# Finding the strain along [0001] under uniaxial stress that gives Zr3CN (R-3) the wanted density

The density of Zr3CN (R-3) should come to 6.621 g/cm³, within 0.006 g/cm³. I searched for the strain along [0001] under uniaxial stress that does this, using r2SCAN in the unnamed plane-wave code. Keep in mind that the settings are limited to -1.6, -0.8, 0, +0.8 and +1.6 %.

At 0 %, the result was 6.651 g/cm³. The value so far is too high. We know that stretching a crystal usually lowers its density. So I tried +0.8 % next. It gives 6.623 g/cm³. This lies within the tolerance of the target. The search took two runs.